**Target maximum zone-centre phonon frequency without LO shift among crystals that contain scandium**

Using PET-MAD-S 1.6 in UPET 0.3.1, I calculate the maximum zone-centre phonon frequency without LO shift of 8 crystals that contain scandium one at a time until one gives 225.9 cm⁻¹ within 20.0 cm⁻¹.

Earlier calculations provide the mean nearest-neighbour distance for each candidate, as follows.

| candidate | structure | mean nearest-neighbour distance (Å) |
|---|---|---|
| Sc2AuSn | F-43m | 3.007 |
| ScCuTe2 | R-3m | 2.879 |
| Y3ScIn4B4N12 | P3m1 | 1.879 |
| YSc2Ga2N5 | I4mm | 2.109 |
| ScAl2Ga3N6 | P3m1 | 1.931 |
| Sc2Ga2InN5 | R-3m | 2.186 |
| Sc2InN3 | P-3m1 | 2.255 |
| ScTa5 | P-62m | 2.942 |

I chose candidates with this in mind: among crystals that contain scandium, earlier results show that the maximum zone-centre phonon frequency without LO shift is mostly lower where the mean nearest-neighbour distance is larger. Starting with ScAl2Ga3N6, I obtain a maximum zone-centre phonon frequency without LO shift of 826.2 cm⁻¹. Too high, so next comes ScCuTe2 with a larger mean nearest-neighbour distance of 2.879 Å, giving 212.3 cm⁻¹. So this crystal is the one I was looking for, found after two runs.